# Searching among crystals that contain lanthanum for a given elastic constant C11

The question is which of 12 crystals that contain lanthanum has an elastic constant C11 of 56.3 GPa to within 5.0 GPa. The elastic constant C11 is obtained candidate by candidate from PBE calculations in Quantum ESPRESSO 7.5.

For reference, the table lists the formation energy of each candidate, taken from earlier calculations.

\begin{tabular}{lrr}
\hline
candidate & structure & formation energy (eV/atom) \\
\hline
La3InSi & Pm-3m & -0.25 \\
NaLaSbI & P4/mmm & -1.18 \\
LaSn3 & Cu3Au type & -0.57 \\
LaLuO3 & P3m1 & -3.45 \\
NaLaPI & P4/mmm & -1.24 \\
LaBiS3 & P3m1 & -1.20 \\
La2O3 & P-3m1 & -3.41 \\
LaPb3 & Cu3Au type & -0.45 \\
NaLaBiI & P4/mmm & -1.08 \\
LaSb & rock salt & -1.28 \\
NaLaAsI & P4/mmm & -1.27 \\
La3AlGe & Pm-3m & -0.10 \\
\hline
\end{tabular}

Within crystals that contain lanthanum, those with a higher formation energy have in earlier results mostly shown a lower elastic constant C11, so the formation energy serves as a guide when choosing among the candidates. For the first candidate, NaLaSbI, the calculation gives 63.7 GPa. That is too high, so the next candidate should have a higher formation energy: NaLaBiI, with -1.08 eV/atom, which gives 56.6 GPa. This crystal satisfies the target of 56.3 GPa, which ends the search.